This section asks what number of layers brings the ionisation energy of MoTe2 (P6_3/mmc) to 4.945 eV. A tolerance of 0.004 eV applies, and the calculations use HSE06@PBE in GPAW 26.7.0. The crystal structures were relaxed beforehand with r2SCAN+rVV10. No settings other than 1, 2, 3 and 4 layers can be run.

A first run at 3 layers gives 4.884 eV. The target lies above this value. A second run at 1 layer is needed to see which way the value moves. It returns 4.942 eV. This result is within the tolerance. No further run is needed.